The target is a lattice parameter c of 7.3416 Å for BaAl2SnO6 (P4/mmm), with a tolerance of 0.0090 Å. The setting to be varied is the pressure. All runs use PET-OMAD-S in UPET. The choice of setting is limited. A run can be made at 0, 4, 8, 12 and 16 GPa only.

The first run, at 0 GPa, gives 7.3908 Å. So far the result is too high. It is known that pressure usually shortens the lattice parameters. The search therefore moves to 8 GPa. The value there is 7.2953 Å. A straight line through the two latest results suggests about 4.1 GPa. Since 4 GPa is the nearest setting, we run there. It gives 7.3407 Å. That value falls within the tolerance, and the search stops here.